## Finding the pressure that gives Rb6BiAs (P4/mmm) the wanted volume per atom

Let's find which pressure brings the volume per atom of Rb6BiAs (P4/mmm) to 34.4 Å³, within 0.6 Å³. The calculations use PBE in Quantum ESPRESSO. The set of possible runs is limited to 0, 1.5, 3, 4.5 and 6 GPa.

The first run, at 0 GPa, gives 43.8 Å³. The current value is too high. It is known that pressure lowers the volume per atom. Following that, the next setting is 1.5 GPa, with a result of 39.2 Å³. A straight line through the last two results hits the target at roughly 3.1 GPa. The nearest setting to that is 3 GPa, which gives 36.3 Å³. If we draw a straight line through the last two runs, it reaches the target at about 4.0 GPa. The nearest setting we can use is 4.5 GPa, and that gives 34.2 Å³. This is close enough to the target of 34.4 Å³, and we can stop.